# Which of the crystals of three elements has the wanted mean nearest-neighbour distance

Calculations with rev-vdW-DF2 in Quantum ESPRESSO are used to search 17 crystals of three elements. The target is a mean nearest-neighbour distance of 3.052 Å, with a tolerance of 0.040 Å. One candidate is calculated at a time. For every candidate, the mean atomic mass is already known. The table lists it.

\begin{tabular}{lrr}
\hline
candidate & structure & mean atomic mass (u) \\
\hline
Mg2H2O3 & P-3m1 & 14.09 \\
ZrNCl & R-3m & 46.89 \\
Bi2Te2Se & R-3m & 150.43 \\
MgCuS2 & P4mm & 37.99 \\
Al2TeSe & P-6m2 & 65.13 \\
Zn3GeO4 & R3m & 41.60 \\
Sc2Ge3Te6 & R3m & 97.58 \\
W3MoS8 & P-6m2 & 75.33 \\
WSnS4 & Pmn2\_1 & 71.80 \\
CdSnI4 & C2/m & 123.12 \\
MgPbS2 & R3m & 73.91 \\
In2PCl & P-6m2 & 74.02 \\
Al4Se3S & P3m1 & 47.11 \\
HfSnS4 & P-3m1 & 70.91 \\
GePb2C & P3m1 & 124.76 \\
GeSnO2 & P4/nmm & 55.83 \\
ZrSn2S6 & C2/m & 57.89 \\
\hline
\end{tabular}

Earlier results for crystals of three elements show a pattern. Those with a higher mean atomic mass mostly have a larger mean nearest-neighbour distance. This guides the choice of candidates.

A first calculation, for MgCuS2, gives a mean nearest-neighbour distance of 2.382 Å.

This is too low. The next candidate should have a higher mean atomic mass. We take W3MoS8, with a mean atomic mass of 75.33 u. It gives 2.415 Å.

The result lies below the target. We therefore turn to a crystal with a higher mean atomic mass: GePb2C, at 124.76 u. Its value is 2.580 Å.

Too low. We move to a higher mean atomic mass and select Bi2Te2Se, with 150.43 u. There the value is 3.075 Å.

This is the crystal we were looking for.